To identify, among 15 crystals of space group R3m, a crystal with an elastic constant C12 of 39.0 GPa to within 1.0 GPa, PBEsol calculations in VASP 6.6.1 are carried out for one candidate after another. For each candidate the volume per atom has been computed before, and the results are set out here.

```
candidate    volume per atom (Å³)
MgSnSeS                     22.23
ZnCdSeS                     23.50
GaInP2                      22.71
AlBSbN                      14.43
InBP2                       17.86
Al3Ga2Sb4As                 27.73
Hg2TeS                      29.94
Zn2HgS3                     21.18
Al3In2SbAs4                 26.19
Be3CdSeS3                   17.13
TiWN                        11.92
AlGa3SbP3                   22.15
MgCd3Se2S2                  25.92
Si7Ge                       20.36
KClO3                       16.23
```

In earlier results for crystals of space group R3m, the volumes per atom and elastic constants C12 have mostly moved in opposite directions, a larger volume per atom usually meaning a lower elastic constant C12. The selection follows this pattern. The first candidate is Hg2TeS, whose elastic constant C12 comes out at 36.8 GPa. Being too low, the result points towards a smaller volume per atom. The choice falls on Al3Ga2Sb4As (27.73 Å³), which gives 34.5 GPa. The result for Al3Ga2Sb4As has moved away from the target, contrary to the rule of thumb, so the volume per atom is evidently not all that matters. The search continues nonetheless. To raise the result, a candidate with a smaller volume per atom is needed, and Al3In2SbAs4 (26.19 Å³) is calculated next, giving 39.4 GPa. As the value lies within the tolerance of the target, this crystal is the one sought, found after three runs.